Calculations with SevenNet-0 in SevenNet 0.13.0 search 14 crystals that contain calcium for a shear modulus of 12.67 GPa, within 3.00 GPa. One candidate is calculated at a time. The table lists the candidates with their formation energy. The values come from earlier calculations.

| candidate | formation energy (eV/atom) |
|---|---|
| Sr3CaIn2Pd4 (P1) | −0.6777 |
| CaOsSeO2 (P4/mmm) | −1.2290 |
| CaTiBePb2 (P4/nmm) | 0.0032 |
| CaMg3Te8 (R-3) | −0.6762 |
| CaAl2SnO6 (R-3) | −2.6293 |
| SrCaMg2O8 (P-1) | −1.7502 |
| BaCaHf2O6 (Pmm2) | −3.3610 |
| SrCaSn2O6 (P4/mmm) | −2.1654 |
| CaNi4Si2Pb (P-6m2) | −0.3735 |
| CaMgRh4O8 (F-43m) | −1.3206 |
| SrCaTa2O6 (Amm2) | −2.7663 |
| Ca2LaRuO6 (C2/m) | −2.3882 |
| BaCaRu2O6 (P4/mmm) | −1.7248 |
| CaTiO2F2 (R3m) | −3.2413 |

For crystals that contain calcium, earlier results link a higher formation energy with a lower shear modulus in most cases. The choice of the next candidate followed this rule.

The search begins with CaNi4Si2Pb, which gives 28.39 GPa. This lies above the target. A higher formation energy is needed. CaTiBePb2 has 0.0032 eV/atom and gives 12.61 GPa. This crystal is the one sought. The search needed two runs in total.